## Sheets that contain tellurium: selection by effective electron mass

Question: which of 14 sheets that contain tellurium has an effective electron mass of 0.473 mₑ, within 0.020 mₑ? The effective electron mass is calculated with r2SCAN+D3(BJ) in VASP 6.6.1, one candidate at a time.

Values of the minimum direct gap from earlier calculations are given for each candidate in the table below.

| candidate | form | minimum direct gap (eV) |
|---|---|---|
| GaTeCl | 2 layers | 2.75 |
| GaSb3Te2SeS3 | single layer | 0.75 |
| AsPTe3 | 2 layers | 0.71 |
| CdMoTeO6 | 2 layers | 3.57 |
| In4Te2SeS | single layer | 1.41 |
| W2TeSe3 | single layer | 1.55 |
| Mo2TeSe2S | single layer | 1.46 |
| MoTeSe | 4 layers | 1.32 |
| WTeSe | 3 layers | 0.80 |
| WMoTeSe3 | single layer | 1.43 |
| ZrHf2Te2S4 | 2 layers | 1.21 |
| W2TeS3 | single layer | 1.74 |
| BiSb5Te7Se2 | single layer | 1.03 |
| Sb4Te4SeS | single layer | 0.99 |

Trend for sheets that contain tellurium from earlier results: larger minimum direct gap, mostly larger effective electron mass. The search follows this trend. Run 1: WTeSe, effective electron mass 0.361 mₑ. The value is below the target. The next candidate, ZrHf2Te2S4, has a larger minimum direct gap (1.21 eV) and gives 0.458 mₑ. This crystal satisfies the tolerance for the target value 0.473 mₑ, which ends the search after two runs.